Among 11 crystals that contain mercury, which has a density of 7.980 g/cm³? We accept a deviation of 0.400 g/cm³. The density comes from MACE-MPA-0 calculations in MACE 0.3.16, one candidate at a time. The mean atomic mass is already known for each candidate.

| candidate | structure | mean atomic mass (u) |
|---|---|---|
| GaCuHg2Se3S | Cc | 100 |
| MgCd2HgS4 | Cm | 72 |
| HgPt | P4/mmm | 198 |
| HgPb2S3 | Immm | 119 |
| Ba2CdHgO4 | Pmn2_1 | 81 |
| AgAuHg2 | Heusler | 177 |
| Sr2HgB2O6 | R-3m | 45 |
| Mg2HgSe3 | Imm2 | 81 |
| ZnBe5Cd3Hg3S12 | P31m | 60 |
| Hg2PBr | P3m1 | 128 |
| KHgTe | C2/m | 122 |

Earlier results on crystals that contain mercury show mean atomic mass and density rising together in most cases. So a higher mean atomic mass points to a higher density.

The first candidate is GaCuHg2Se3S. Its density comes out as 6.525 g/cm³. Since the value is too low, the next candidate has a higher mean atomic mass. That is HgPb2S3, with 119 u. Its result is 7.814 g/cm³. So this crystal is the one. The search took two runs.